This search finds the biaxial strain in the (110) plane that brings the band gap of Mg2NF (I4_1/amd) to 2.233 eV, with a tolerance of 0.010 eV. All runs were done with LDA in GPAW. Structural relaxation was done separately, with PBEsol, ahead of the calculations reported here. For this question, the choice is limited to -2, -1, 0, +1 and +2 %, since those are the only settings at which runs are possible.

At 0 %, the result is 2.183 eV. That is too low, and a single run does not tell us which way to move. A second run at −1 % gives 2.237 eV. That result is close enough to the target, and the search ends. An interpolation between the runs places an exact 2.233 eV at about −0.93 %.